Among 12 crystals of four elements, a crystal is sought whose volume per atom is 12.98 Å³, within 0.70 Å³. Each candidate is calculated in turn with LDA, using VASP. The following table lists the mean atomic mass of each candidate, which is already known.

```
candidate            mean atomic mass (u)
Ba2TaSnO6 (P4/mmm)                   67.0
ZrTi2Pb3O9 (Pmm2)                    63.5
MgGeSn2N4 (I-4)                      48.8
Al2GaInN4 (P-42m)                    36.8
Al3Ga3Sb5P (P3m1)                    77.5
TiVCrN3 (P3m1)                       32.1
Si5SnPbC5 (P3m1)                     43.9
AlIn3As3P (R3m)                      78.4
Cs2Zn3SeN2 (P6/mmm)                  71.1
NbIr2RuO8 (Cmmm)                     58.9
Mn6ZnInN2 (P4/mmm)                   53.8
AgAu3PtIr (P4mm)                    181.0
```

Among crystals of four elements, a higher mean atomic mass has in earlier results mostly gone with a larger volume per atom. The search makes use of this.

First, AlIn3As3P is calculated, giving 25.50 Å³. As the value is above the target, TiVCrN3 is tried next, having a lower mean atomic mass (32.1 u). It yields 8.47 Å³. The last two results, joined by a straight line, point to a mean atomic mass near 44.4 u. The closest remaining candidate, Si5SnPbC5 (43.9 u), gives 13.19 Å³. With the target at 12.98 Å³, this result is close enough, and the search concludes with this crystal.